## Picking from crystals of space group P4/mmm a crystal with the right formation energy

Here is the search for a formation energy of -1.90 eV/atom, within 0.10 eV/atom, among 12 crystals of space group P4/mmm. The formation energy was calculated for one candidate at a time, with PBEsol in SIESTA 5.4.2. Here are the mean nearest-neighbour distances of the candidates, as known from previous calculations:

```
candidate,mean nearest-neighbour distance (Å)
In2AgN,2.2557
Be2PtRu,2.3963
LaMnZn2,2.7537
Nb6PdPt,2.7967
LaHfN2,2.4454
CdPt,2.8312
K2PdCl4,2.5595
Sr2VGaO6,2.0381
SrSn2PbO6,2.2149
TaMo3,2.7345
Mn2Ni9Pt,2.4760
Sr2NbSnO6,2.1901
```

Past results for crystals of space group P4/mmm show the mean nearest-neighbour distance and formation energy rising together for the most part, with a larger mean nearest-neighbour distance generally meaning a higher formation energy. That shaped the order of the search.

First up was In2AgN, at 0.65 eV/atom. Being above the target, this pointed towards a smaller mean nearest-neighbour distance, so I took Sr2VGaO6 next, with a mean nearest-neighbour distance of 2.0381 Å, and got -2.74 eV/atom. Too low, so I moved to a crystal with a larger mean nearest-neighbour distance, namely SrSn2PbO6 (2.2149 Å), which gave -1.84 eV/atom. So this is the crystal in question, and the search ended after three runs.